Which of 10 films that contain sulfur has a minimum direct gap of 1.42 eV, within 0.06 eV? We calculated the minimum direct gap one candidate at a time with PBE in Quantum ESPRESSO. For each candidate the mean nearest-neighbour distance is already known from earlier calculations:

| candidate | crystal structure | film | mean nearest-neighbour distance (Å) |
|---|---|---|---|
| CdHgTeS(11-20) | – | 8 Å, Te at the surface | 2.578 |
| CdS(10-10) | wurtzite | 10.9 Å | 2.509 |
| In2SeS(100) | Pmn2_1 | 4.1 Å | 2.556 |
| Zn2SeS(11-20) | P3m1 | 5.9 Å | 2.333 |
| Ca2Zn2SeS3(11-20) | P3m1 | 10.4 Å | 2.473 |
| SnS2(110) | Fd-3m | 7.9 Å | 2.543 |
| MgZnSeS(11-20) | P3m1 | 10.1 Å | 2.382 |
| Hf2S3O(001) | P2_1 | 6.6 Å | 2.212 |
| Zn4CdS5(100) | I-4m2 | 3.9 Å | 2.289 |
| Ba2ScTaS6(11-20) | R-3 | 7.1 Å | 2.497 |

For films that contain sulfur, earlier results show a smaller minimum direct gap mostly where the mean nearest-neighbour distance is larger, so this trend guides the search.

A first calculation for Zn4CdS5(100) yields a minimum direct gap of 2.41 eV. This is too high, so we turned to a crystal with a larger mean nearest-neighbour distance: Ba2ScTaS6(11-20), whose mean nearest-neighbour distance is 2.497 Å, gives 1.57 eV. A linear estimate from the last two results points to a mean nearest-neighbour distance of about 2.534 Å. Among those left, SnS2(110) (2.543 Å) is closest, with a result of 0.97 eV. Joining the last two results by a straight line suggests a mean nearest-neighbour distance of roughly 2.509 Å. The closest remaining candidate is CdS(10-10), at 2.509 Å, which yields 1.44 eV. With this the target of 1.42 eV is met within the tolerance, and this crystal is the answer.